Which of 9 crystals of four elements has a transverse speed of sound of 3.37 km/s, within 0.08 km/s? We calculated the transverse speed of sound for one candidate at a time with MACE-MPA-0 in MACE 0.3.16.

The table gives the mean nearest-neighbour distance of each candidate, taken from earlier calculations.

```
candidate,structure,mean nearest-neighbour distance (Å)
Zn3HgTe2Se2,Pm,2.576
Al2CuAgTe4,I-42m,2.645
SmGa2FeNi,I-4m2,2.570
Ta2Nb2CN3,C2/m,2.194
AlGaPN,Pmn2_1,2.045
BaZrAl2O6,P2_1/c,1.890
Y2ScNbO7,Cm,1.992
HfW5CN5,P3m1,2.187
HfWSiC,R3m,2.283
```

Going by earlier results for crystals of four elements, candidates with a larger mean nearest-neighbour distance should mostly have a lower transverse speed of sound, so the choice is made on that basis.

For Zn3HgTe2Se2, the first candidate, the transverse speed of sound is 1.80 km/s.

The value is too low, so the next candidate, AlGaPN, has a smaller mean nearest-neighbour distance (2.045 Å). It yields 3.38 km/s.

So this is the one, and the search is complete after two runs.